**Strain along [010] under uniaxial stress as a control on the volume per atom of TiSi (Pnma)**

Which strain along [010] under uniaxial stress gives TiSi (Pnma) a volume per atom of 14.80 Å³, within 0.01 Å³, is the question here, and calculations with r2SCAN in the unnamed plane-wave code settle it. Runs are available at -1, -0.5, 0, +0.5 and +1 % and at no other settings.

We begin at 0 % and obtain 14.74 Å³.

The value so far is too low. Since stretching a crystal usually gives it more volume, the search moves to +0.5 %, which gives 14.77 Å³.

A straight line through the last two runs reaches the target at about +1.00 %. The nearest available setting is +1 %, and it gives 14.80 Å³.

With this result inside the tolerance, the search concludes.